Goal: a band gap of 1.57 eV (within 0.02 eV) for Ga2TeSe (P6_3mc), to be reached by adjusting the biaxial strain in the (0001) plane. All runs used TASK in GPAW 26.7.0. Before these runs, the structures had been relaxed using r2SCAN+D3(BJ). Only the settings -1.6, -0.8, 0, +0.8 and +1.6 % were available for runs.

A first calculation at 0 % gave 1.53 eV.

Too low. With only one point the direction was not known, so a second run followed at −1.6 %, giving 1.64 eV.

The last two results, joined by a straight line, put the target near −0.58 %. The next run was at −0.8 %, the closest available, and gave 1.57 eV.

This result was close enough to the target of 1.57 eV, within the tolerance, and the search was finished.